### Picking a crystal from crystals of three elements to match a set density

I want to find, among 10 crystals of three elements, one with a density of 5.25 g/cm³ within 0.10 g/cm³. Each candidate is calculated separately with r2SCAN in the unnamed code. Known in advance is the mean atomic mass of each candidate, as follows.

\begin{tabular}{lrr}
\hline
candidate & structure & mean atomic mass (u) \\
\hline
Ba3SrTe4 & Pm-3m & 126.3 \\
PdTeSe & P3m1 & 104.3 \\
AlAsO4 & I-4 & 27.7 \\
Ba6Ni5O15 & R32 & 52.2 \\
LiGaSb & P6\_3/mmc & 66.1 \\
ZrTi2C3 & P-3m1 & 37.2 \\
Al2CoCu & Cmme & 44.1 \\
Ti3CN2 & Immm & 30.6 \\
GeSn2Pb2 & Imm2 & 144.9 \\
Mn3Al2Re & Amm2 & 67.5 \\
\hline
\end{tabular}

Among crystals of three elements, a higher mean atomic mass has mostly gone with a higher density in earlier results, and this guides my choice.

1. For PdTeSe, my first candidate, I obtain 7.70 g/cm³.
2. The result is above the target. Next I try Al2CoCu, whose mean atomic mass is lower (44.1 u), and obtain 6.03 g/cm³.
3. To bring the value down I need a lower mean atomic mass, so I calculate AlAsO4 (27.7 u) and find 2.82 g/cm³.
4. I draw a straight line through the last two results. It meets the target at a mean atomic mass near 40.1 u, so I take ZrTi2C3, with 37.2 u, and get 5.55 g/cm³.
5. A linear estimate from the last two results gives a mean atomic mass of about 36.2 u. The closest remaining candidate is Ti3CN2 (30.6 u), which yields 5.25 g/cm³.

This crystal is the answer, and I need no further candidates.